Calculations with PET-OMat-S, performed in UPET 0.3.1, are used to find the biaxial strain in the (001) plane at which CoPtSiGe (Pm) has a density of 10.319 g/cm³, allowing a deviation of 0.010 g/cm³. Calculations are available only at the settings -1.5, -0.75, 0, +0.75 and +1.5 %.

A first calculation at 0 % gives a value of 10.242 g/cm³.
At this stage the value was too low. It is known that stretching a crystal usually lowers its density. The search therefore turned to -0.75 %, and the result was 10.317 g/cm³.
Since this value is within the tolerance of the target value, no further runs are needed.